For SiO2 (P3_221), we want to find the thickness of a film with (0001) faces at which the minimum direct gap comes to 5.44 eV, within 0.01 eV. We answer this with calculations using HSE06@PBE in GPAW. Before these calculations, the crystal structures had been relaxed with PBE. Before we look for an answer, keep in mind that calculations can only be run at a fixed set of settings, namely 5.5, 7.4, 9.2 and 11 Å.

To start, we run the calculation at 11 Å. It gives 5.59 eV. With 9.2 Å, the next run gives 5.54 eV. We chose this setting because the first run, made at one end of the range, gave a value that was too high, which leaves only the settings on one side. The value moved toward the target without reaching it. The next run goes further, to 5.5 Å, and gives 5.39 eV. Since the target is between what we found at 5.5 Å and at 9.2 Å, we next run at 7.4 Å, which sits between these settings. The result is 5.44 eV. That result lies within the tolerance, and we can stop here. The search took four runs.